We run LAMMPS with rigid-ion Morse on SiGeO4 (Fmmm) and change the pressure until the lattice parameter b lands on 12.64 Å, within 0.03 Å. Here the calculations cover 0, 3, 6 and 12 GPa and no other settings.

At 0 GPa, our first calculation gives 12.82 Å.

Right now we are too high. Here the physics helps: pressure usually shortens the lattice parameters. That points us to 3 GPa, which gives 12.66 Å. This one lands close enough to 12.64 Å, inside the tolerance, and the search ends.